**Finding the share of Nb replaced by Ti that gives ZrNb3B8 (P6/mmm) a chosen mean nearest-neighbour distance**

For ZrNb3B8 (P6/mmm), the share of Nb replaced by Ti is varied until the mean nearest-neighbour distance reaches 1.9843 Å within 0.0030 Å, with each run calculated by r2SCAN in VASP. At settings other than 0, 33.3, 66.7 and 100 %, no runs could be done.

The first run, at 0 %, gives 2.0126 Å.

With the first run at the limit of the range and its value too high, only the settings on the far side were left to try. 33.3 % came next and gave 1.9943 Å.

A linear estimate from the last two runs puts the target at about 51 %, so the next run is at 66.7 %, the nearest setting available. It gives 1.9776 Å.

Settings 33.3 % and 66.7 % are neighbours, and their results bracket 1.9843 Å. Since neither result falls within the tolerance, no setting was found. The closest result, 1.9776 Å, belongs to 66.7 %. A linear estimate places the target at about 53 %.

For reference, the runs above are listed in the table below in the order they were performed.

| share replaced (%) | mean nearest-neighbour distance (Å) |
|---|---|
| 0 | 2.0126 |
| 33.3 | 1.9943 |
| 66.7 | 1.9776 |